The search covers 14 crystals of space group P4/nmm. Its aim is a longitudinal speed of sound of 5.54 km/s, within 0.10 km/s. Each step is one calculation with PET-OMat-S in UPET 0.3.1.

Each candidate has a mean nearest-neighbour distance from earlier calculations. These values are collected in the table.

<table>
<tr><th>candidate</th><th>mean nearest-neighbour distance (Å)</th></tr>
<tr><td>LaCoNiGe2</td><td>2.549</td></tr>
<tr><td>CoRh</td><td>2.528</td></tr>
<tr><td>ThBiTe</td><td>3.261</td></tr>
<tr><td>CaLiBi</td><td>3.037</td></tr>
<tr><td>LiBeBi</td><td>2.708</td></tr>
<tr><td>InFe2Co4Ge</td><td>2.503</td></tr>
<tr><td>ThAl2Au2</td><td>2.707</td></tr>
<tr><td>ZrInCuBi</td><td>2.907</td></tr>
<tr><td>CoNiPd4</td><td>2.611</td></tr>
<tr><td>Cr4AlGa</td><td>2.475</td></tr>
<tr><td>ZrTiAg</td><td>2.872</td></tr>
<tr><td>ZrAl2Cu</td><td>2.732</td></tr>
<tr><td>LiBeP</td><td>2.341</td></tr>
<tr><td>NaMnAs</td><td>2.633</td></tr>
</table>

Earlier results for crystals of space group P4/nmm show a trend. Those with a larger mean nearest-neighbour distance mostly have a lower longitudinal speed of sound. This guides the choice of candidate.

The calculation for Cr4AlGa comes first. Its longitudinal speed of sound is 5.80 km/s.

The value is too high. The search moves to a larger mean nearest-neighbour distance. For CoRh, with 2.528 Å, the result is 5.55 km/s.

The crystal matches the target within the tolerance. No further candidates are needed.